Biaxial strain in the (001) plane as a control on the density of CoNi2PtSi4 (P2_1/m)

Which biaxial strain in the (001) plane gives CoNi2PtSi4 (P2_1/m) a density of 7.762 g/cm³, within 0.009 g/cm³, is the question here, and calculations with SevenNet-0 in SevenNet settle it. We restrict the runs to -1.6, -0.8, 0, +0.8 and +1.6 %, and no intermediate settings are computed.

The search starts at 0 %, where the result is 7.822 g/cm³. The value so far is too high. Since stretching a crystal usually lowers its density, the search moves to +1.6 %, which gives 7.734 g/cm³.

A linear estimate places the target at about +1.09 %. Taking the nearest available setting, +0.8 %, we obtain 7.778 g/cm³. The target of 7.762 g/cm³ falls between the results for +0.8 % and +1.6 %, and no setting lies between these two. Neither result is within the tolerance. The best available choice is +0.8 %, with 7.778 g/cm³, while a straight line between the two results reaches the target at about +1.09 %.